**Finding the biaxial strain in the (0001) plane that gives ScIn3O6 (R3) a wanted minimum direct gap**

For ScIn3O6 (R3) I look for the biaxial strain in the (0001) plane that brings the minimum direct gap to 1.95 eV within 0.01 eV. The runs are PBEsol calculations done in Quantum ESPRESSO. Before these calculations I relaxed the crystal structures with a different method, PBE. For this question I am restricted to runs at -0.8, 0, +0.8 and +1.6 %.

I start at 0 % and obtain 2.07 eV. Too high. To find the direction I need a second point, and at +1.6 % I obtain 1.95 eV. This result lies close enough to 1.95 eV, and the search ends after two runs.